**Selecting from crystals that contain vanadium by formation energy**

Which of 11 crystals that contain vanadium has a formation energy of -2.5242 eV/atom within 0.0900 eV/atom? Formation energy is calculated one candidate at a time with revPBE in SIESTA 5.4.2. Known mean atomic mass of each candidate:

| candidate | structure | mean atomic mass (u) |
|---|---|---|
| TaVC | P3m1 | 81.3 |
| TaVC2 | P-3m1 | 64.0 |
| VInO4 | Cmcm | 38.3 |
| Ba2VSbO6 | Pm | 54.3 |
| VCo2Ni2Mo | C2 | 63.7 |
| NbV | CsCl type | 71.9 |
| VWO4 | Cmmm | 49.8 |
| BaSrVSbO6 | Pm | 49.4 |
| VNi4Mo | C2/m | 63.6 |
| TiVSi4 | Amm2 | 35.2 |
| TaVO4 | Cmmm | 49.3 |

In earlier results for crystals that contain vanadium, mean atomic masses and formation energies mostly rise together: a higher mean atomic mass usually means a higher formation energy. This guides the choice. First candidate: BaSrVSbO6, -2.2830 eV/atom. The value is above the target, so the next candidate has a lower mean atomic mass. This is TaVO4 (49.3 u), which gives -2.5802 eV/atom. This crystal is the one looked for, and the search ends here.